The goal is a density of 4.62 g/cm³, within 0.30 g/cm³, among 11 crystals of two elements. Each candidate is calculated in turn, using PW91 in GPAW.

Each candidate's mean atomic mass is known beforehand and given below.

| candidate | mean atomic mass (u) |
|---|---|
| Pt7Si4 (P-6m2) | 134.4 |
| NiP2 (C2/c) | 40.2 |
| GaP (R-3m) | 50.3 |
| PbF2 (fluorite) | 81.7 |
| WMo3 (Fm-3m) | 117.9 |
| VAl3 (I4/mmm) | 33.0 |
| BaS (rock salt) | 84.7 |
| MnPd (CsCl type) | 80.7 |
| FeNi3 (Cu3Au type) | 58.0 |
| Al2Ga (CdI2 type) | 41.2 |
| MnGa (P4/mmm) | 62.3 |

Earlier results for crystals of two elements show that those with a higher mean atomic mass mostly have a higher density. This guides the choice of candidates. We start with MnGa, which gives 7.67 g/cm³. Above target, so we choose a lower mean atomic mass. VAl3 (33.0 u) gives 3.70 g/cm³. The linear estimate from the last two results is a mean atomic mass of about 39.8 u. NiP2, with 40.2 u, is nearest among those left and gives 4.46 g/cm³. With this result, the crystal that was looked for is found after three runs.